**A screen of crystals that contain indium by band gap**

Which of 10 crystals that contain indium has a band gap of 0.27 eV, within 0.05 eV? This is answered by calculating the band gap of one candidate at a time, with PBE in GPAW. The crystal structures had been relaxed with PBEsol before these calculations were made.

Below, the candidates are listed with their mean atomic mass, which did not need to be calculated for the search.

```
candidate       structure  mean atomic mass (u)
GaIn2N3              P3m1                 56.90
Ga2InSb2As           P3m1                 95.45
YSc2In3N6            C2/m                 50.61
InAuTe2              P3m1                141.75
AlGa2In3P6             C2                 58.06
Ga2InBN4               Cm                 40.14
AlGa2In3N6           P3m1                 49.58
InAg7Au2Sn2          Amm2                125.11
InB3N4              P-43m                 25.41
Sc2GaIn3Cu6O12      P-31m                 44.89
```

Within crystals that contain indium, previous results show an opposite trend between the two properties: as the mean atomic mass increases, the band gap mostly decreases. The next candidate is chosen with this in mind. GaIn2N3 is calculated first, with a result of 0.00 eV. The last result is too low, so a crystal with a lower mean atomic mass is next: Sc2GaIn3Cu6O12, whose mean atomic mass is 44.89 u. It gives 0.74 eV. Drawing a straight line through the last two points gives a mean atomic mass of roughly 52.52 u for the target, and the nearest remaining candidate, YSc2In3N6 (50.61 u), yields 0.29 eV. It matches the target of 0.27 eV, so the search ends here.